# Finding the biaxial strain in the (001) plane that gives TiZnPd2 (P4/mmm) the wanted volume per atom

We searched for the biaxial strain in the (001) plane that brings the volume per atom of TiZnPd2 (P4/mmm) to 14.83 Å³ within 0.04 Å³, calculating each setting with PBEsol in Quantum ESPRESSO. The available runs are restricted to 0, +1, +2 and +3 %, and intermediate settings were not computed.

At 0 %, the starting point, the result is 14.55 Å³.

Given that stretching a crystal usually gives it more volume, a value that is too low points toward +1 %, and the run there gave 14.71 Å³.

From a straight line through the two latest points, the target should lie at about +1.7 %. The closest setting, +2 %, gives 14.90 Å³.

The neighbouring settings +1 % and +2 % bracket the target of 14.83 Å³, but both results fall outside the tolerance, and the search stops without a match. The nearest result is 14.90 Å³ at +2 %. Joining the two results by a straight line gives about +1.6 % for the target.

Taken together, the runs described above are shown in the table below in the sequence in which they were done.

```
strain (%),volume per atom (Å³)
0,14.55
1,14.71
2,14.90
```